In this example we ask which of 13 crystals of space group Cmcm has a mean nearest-neighbour distance of 2.06 Å, within 0.05 Å. The mean nearest-neighbour distance is calculated for one candidate at a time, using PBEsol in VASP 6.6.1. For every candidate the mean atomic mass is already known, as listed in the following table.

| candidate | mean atomic mass (u) |
|---|---|
| GaIn2N3 | 56.9 |
| Si3Sn | 50.7 |
| Al2SnO5 | 31.6 |
| PbZrO3 | 69.3 |
| Li | 6.9 |
| CsCu2Cl3 | 61.1 |
| SrIn2Pt | 128.1 |
| FeCN2 | 24.0 |
| Ag2AuBr3 | 108.7 |
| PbTe | 167.4 |
| NaV2O5 | 25.6 |
| NdAl2Ni | 64.2 |
| CaTi2PbO6 | 43.9 |

Within crystals of space group Cmcm, earlier results show that the mean nearest-neighbour distance is mostly larger when the mean atomic mass is higher. This observation guides the choice that follows. To begin with, we calculate NdAl2Ni and find a mean nearest-neighbour distance of 2.52 Å. This is too high, so we next choose a crystal with a lower mean atomic mass: FeCN2, whose mean atomic mass is 24.0 u. It gives 1.45 Å. A straight line through the last two results places the target at a mean atomic mass of about 46.9 u. Of the remaining candidates, CaTi2PbO6 comes nearest, with 43.9 u, and it gives 2.07 Å. Its value matches the target of 2.06 Å within the tolerance, so this crystal is the one we sought.